Picking one of the crystals of four elements to match a basal-plane lattice thermal conductivity at 300 K

Calculations with PBEsol in the unnamed plane-wave code, done one candidate at a time, were used to find which of 17 crystals of four elements has a basal-plane lattice thermal conductivity at 300 K of 22.50 W/(m K), within 1.00 W/(m K). Each candidate already has a calculated transverse speed of sound from earlier work. These are the values:

| candidate | transverse speed of sound (km/s) |
|---|---|
| Al3GaIn2Sb6 (P3m1) | 2.235 |
| AlIn5Sb3As3 (P3m1) | 2.072 |
| MgPb2SeS2 (P-3m1) | 2.132 |
| ZnCd4Te3Se2 (R3m) | 1.661 |
| Ba3TiSn2O9 (P-3m1) | 3.826 |
| In6Sb2AsP3 (P3m1) | 2.135 |
| Zn3CdSeS3 (R3m) | 2.407 |
| B5SbAsP3 (R3m) | 5.271 |
| Zn2GaIn3O8 (R-3m) | 3.117 |
| Ga6Sb2AsP3 (P3m1) | 2.859 |
| Cd3HgTe2Se2 (P3m1) | 1.474 |
| Zn6Te3Se2S (P3m1) | 2.171 |
| AlGa2SbAs2 (P3m1) | 2.648 |
| Ga4SbAsP2 (I-42m) | 2.970 |
| Zn2AlCuS4 (I-42m) | 3.016 |
| AlIn5As3P3 (P3m1) | 2.517 |
| Zn4Te2SeS (P3m1) | 2.210 |

Previous results for crystals of four elements say that a higher transverse speed of sound mostly means a higher basal-plane lattice thermal conductivity at 300 K, at least within this group. The search relies on that.

Starting with Al3GaIn2Sb6, the basal-plane lattice thermal conductivity at 300 K comes out as 11.73 W/(m K). Too low, so next a crystal with a higher transverse speed of sound: Zn3CdSeS3 (2.407 km/s), which gives 11.60 W/(m K). The result for Zn3CdSeS3 moved away from the target, against the rule of thumb, so transverse speed of sound is not the only factor. Since the value is too low, a higher transverse speed of sound is needed. AlIn5As3P3, with 2.517 km/s, gives 22.03 W/(m K). This crystal meets the target within the tolerance. Total: three runs.